## Finding the strain along [0001] under uniaxial stress that gives CdHgSeS (R3m) the volume per atom we want

We now use UPET and PET-OMAD-S to find out at what strain along [0001] under uniaxial stress the volume per atom of CdHgSeS (R3m) comes to 26.93 Å³, allowing a tolerance of 0.01 Å³. Only the following settings are available for the runs: 0, +0.8, +1.6 and +2.4 %.

A first run at 0 % returns 26.70 Å³. So far the value is too low. Since stretching a crystal usually gives it more volume, the next setting to try is +0.8 %, which gives 26.78 Å³. A straight line through the last two runs reaches the target at about +2.30 %. The nearest setting available is +2.4 %, which gives 26.93 Å³. This is near enough to 26.93 Å³, so we stop after three runs.